# Searching among crystals of three elements for a target minimum direct gap

To find which of 11 crystals of three elements reaches a minimum direct gap of 2.862 eV within 0.100 eV, the candidates are calculated one by one with HSE06 in VASP 6.6.1. Structural relaxation had already been done with LDA, and the calculations use those structures.

For all candidates, the known mean atomic mass is given in the following table.

```
candidate            mean atomic mass (u)
Ga2PN (P-4m2)                       46.11
Al3GaSb4 (P-4m2)                    79.71
Zn5HgTe6 (P3m1)                    107.76
Li8SnO6 (P6_3cm)                    18.01
CeSO (half-Heusler)                 62.73
Cd3Te2Se (P3m1)                    111.90
Ga3As2P (I-4m2)                     65.00
GaAlSb2 (P3m1)                      85.06
Ga2CS (P3m1)                        45.88
RbNa5S6 (Amm2)                      32.73
ZrHf3O8 (P2/m)                      62.89
```

Earlier results for crystals of three elements show that those with a higher mean atomic mass mostly have a smaller minimum direct gap. This guides the choice among the candidates.

Starting with Ga3As2P, the calculation gives 2.052 eV.

Next comes Ga2PN, chosen for its lower mean atomic mass of 46.11 u because the last result was too low, and it yields 0.343 eV.

Against the rule of thumb, Ga2PN lands further from the target, which shows that mean atomic mass alone does not decide the outcome. The search goes on. Since the value is too low, a crystal with a lower mean atomic mass is chosen next. This is Li8SnO6, with 18.01 u, and it gives 4.251 eV.

The last two results, joined by a straight line, point to a mean atomic mass of about 28.00 u. With 32.73 u, RbNa5S6 comes closest of the remaining candidates. Its result is 2.930 eV.

This crystal is therefore the one that was sought.